The question was at which biaxial strain in the (001) plane the mean nearest-neighbour distance of Ga3In5Se5S3 (Pm) reaches 2.534 Å, within 0.001 Å. I answered it with PBE+D3 calculations in SIESTA 5.4.2. The setup allows runs at 0, +1, +2 and +3 %, but not at any other setting.

The first run, at +2 %, gave 2.551 Å. With the current value too high, and given that stretching a crystal usually moves its atoms apart, the sensible next step was 0 %. It produced 2.534 Å. This lands close enough to the target of 2.534 Å, and the search ended after two runs.